Matching a wanted formation energy within crystals that contain cadmium

The formation energy of 14 crystals that contain cadmium is to be calculated with LDA in Quantum ESPRESSO, one candidate at a time, until one meets −0.4008 eV/atom within 0.0900 eV/atom.

For each candidate, the mean nearest-neighbour distance has already been calculated, and these values are collected in the following table.

```json
[
  {"candidate": "Cd4HgSeS4", "structure": "I-4m2", "mean nearest-neighbour distance (Å)": 2.5059},
  {"candidate": "Ba3CdO4", "structure": "Pm-3m", "mean nearest-neighbour distance (Å)": 2.6522},
  {"candidate": "Zn3CdO4", "structure": "Pm-3m", "mean nearest-neighbour distance (Å)": 2.1781},
  {"candidate": "CdGeP2", "structure": "I-42d", "mean nearest-neighbour distance (Å)": 2.3674},
  {"candidate": "CdTiO3", "structure": "R-3", "mean nearest-neighbour distance (Å)": 1.9325},
  {"candidate": "CdHgSeS", "structure": "P3m1", "mean nearest-neighbour distance (Å)": 2.5403},
  {"candidate": "Cd4SeS3", "structure": "P3m1", "mean nearest-neighbour distance (Å)": 2.5108},
  {"candidate": "HfCdN2", "structure": "I4_1/amd", "mean nearest-neighbour distance (Å)": 2.1937},
  {"candidate": "Sc2ZnCd", "structure": "Heusler", "mean nearest-neighbour distance (Å)": 2.9014},
  {"candidate": "Cs2CdSe2O6", "structure": "R-3m", "mean nearest-neighbour distance (Å)": 2.0067},
  {"candidate": "CdCuO2", "structure": "P3m1", "mean nearest-neighbour distance (Å)": 1.9757},
  {"candidate": "LiCdAu2Pt4", "structure": "Pmmm", "mean nearest-neighbour distance (Å)": 2.7146},
  {"candidate": "ZnCdSe2", "structure": "P3m1", "mean nearest-neighbour distance (Å)": 2.4596},
  {"candidate": "CdPtPb", "structure": "Imma", "mean nearest-neighbour distance (Å)": 2.7764}
]
```

The choice of candidates was guided by earlier results for crystals that contain cadmium, in which a larger mean nearest-neighbour distance mostly came with a higher formation energy. Starting with HfCdN2, the calculated formation energy is −1.0299 eV/atom. The result is below the target, so ZnCdSe2, with a larger mean nearest-neighbour distance of 2.4596 Å, is calculated next and gives −0.5662 eV/atom. Following a linear estimate of about 2.5544 Å for the mean nearest-neighbour distance, we choose CdHgSeS, the closest remaining candidate at 2.5403 Å, and obtain −0.3995 eV/atom. This crystal therefore meets the target of −0.4008 eV/atom, which completes the search after three runs.